The aim here is a band gap of 1.60 eV for TiSnPb2O6 (P4mm), to within 0.01 eV, by adjusting the biaxial strain in the (001) plane. Each trial is a calculation with PBEsol in GPAW. It helps to keep in mind that the calculations cover just -1, 0, +1 and +2 %, and nothing beyond these settings.

The search opens at 0 %, with a result of 1.64 eV. That is too high, and a single run does not show which way to move, so a second run is made at -1 %. It gives 1.60 eV. At -1 % the result is 1.60 eV, which meets the target of 1.60 eV. The search took two runs.